We look for the pressure that brings the lattice parameter a of ZrHfSe2O2 (Pmm2) to 3.8733 Å within 0.0040 Å, calculating with PBEsol in CP2K 2026.2. The possible settings for a run are limited to 0, 2, 4, 6 and 8 GPa, so the answer has to be found among these values.

At 0 GPa, the starting point, the calculation gives 3.9142 Å. Because pressure usually shortens the lattice parameters, a result that is too high tells us which side to search next. The protocol takes 2 GPa and obtains 3.8923 Å. A straight line through the last two runs reaches the target at about 3.7 GPa. The nearest available setting is 4 GPa, which gives 3.8760 Å. That is within the tolerance, and no further run is needed.